## Adjusting the pressure to reach a set band gap in AlB3PN3 (Pmm2)

To establish the pressure that gives AlB3PN3 (Pmm2) a band gap of 1.192 eV (tolerance 0.010 eV), a series of PBE+D3(BJ) calculations was performed with VASP. Runs are available at 0, 1.5, 3 and 4.5 GPa and at no other settings.

The search started at 0 GPa, where the value obtained was 1.301 eV.
An extreme setting was used for the first run, and its value exceeded the target. The remaining candidates therefore all lay to one side of it. Moving to 3 GPa gave 1.114 eV.
A linear estimate based on the last two runs places the target near 1.7 GPa. We therefore calculated at 1.5 GPa, the closest available setting, and obtained 1.198 eV.
The result is within the tolerance, and no further runs were needed. In total the search took three runs.